## Biaxial strain in the (001) plane as a means of setting the strain normal to the plane of FeNiB2 (Amm2)

We seek the biaxial strain in the (001) plane at which the strain normal to the plane of FeNiB2 (Amm2) equals -0.97 % to within 0.20 %. The calculations use PBE as implemented in VASP. Runs are limited to -2.4, -1.2, +1.2 and +2.4 %, and no intermediate settings are available.

The first run, at -1.2 %, gives 0.96 %.

Physically, a crystal that is stretched in a plane usually gets thinner across it. As the value so far is too high, the next run was made with +2.4 %, which yields -1.65 %.

A straight line through the last two runs reaches the target at about +1.5 %. The nearest available setting is +1.2 %, which gives -0.86 %.

This agrees with the target of -0.97 % within the tolerance, and the search ends after three runs.